Goal: a median optical transition energy of 4.138 eV for Mg2SiSnAs4 (I-4), within 0.009 eV, set by biaxial strain in the (100) plane. All runs are r2SCAN calculations in VASP 6.6.1. Calculations can be set up at -2, -1, 0, +1 and +2 % and at no other settings.

The search begins at -1 %, with a result of 4.228 eV.

The value is above target. To find the direction, the next run is at -2 %: 4.261 eV.

A straight-line estimate gives about +1.7 %. The nearest setting, +2 %, yields 4.077 eV.

From a straight line through the last two points, the target lies near +0.7 %. At +1 %, the nearest setting, the result is 4.137 eV.

The result lies within the tolerance, and no further runs are needed.